At which strain along [010] under uniaxial stress does the band gap of ScAl2GaN4 (Pm) come to 4.34 eV, within 0.01 eV? We answer this with HSE06 calculations in VASP. All calculations start from structures relaxed with PBEsol. Calculations are only available at the following settings: 0, +0.75, +1.5 and +2.25 %.

The starting point is 0 %, with a result of 4.44 eV. A first run at the outermost setting gave a value that was too high. The only way to go from there is toward the other end, so we tried +1.5 % next and got 4.35 eV. That falls within the tolerance, which finishes the search after two runs.